This search looks for the biaxial strain in the (110) plane that gives ZrHfTiSiO8 (I-4m2) a volume per atom of 11.68 Å³, within 0.01 Å³. All runs use PBE in VASP 6.6.1. Only a fixed set of settings is available for runs, namely -1, 0, +1 and +2 %.

The first run, at +1 %, gives 11.87 Å³. Running 0 % next gives 11.78 Å³. The choice of side comes from the fact that stretching a crystal usually gives it more volume, and the value before it was too high.

The last two runs, joined by a straight line, point to about -1.1 %. So we take -1 %, the closest available setting, which gives 11.68 Å³. This falls inside the tolerance, so the search is finished.